Search over strain along [0001] under uniaxial stress for a set minimum direct gap of SiPbS3 (R3c)

Aim: find the strain along [0001] under uniaxial stress at which SiPbS3 (R3c) has a minimum direct gap of 1.451 eV (tolerance 0.007 eV). Method: PBEsol, run in Quantum ESPRESSO. Only -2, -1, 0, +1 and +2 % can be run, and nothing else is available.

Starting at +1 % gives 1.416 eV. Too low so far, and one run does not show which way to move. Second run at 0 %: 1.381 eV. A straight line through the last two runs reaches the target at about +2.0 %. Nearest available setting is +2 %, which gives 1.451 eV. That meets the target of 1.451 eV within tolerance. No further runs needed.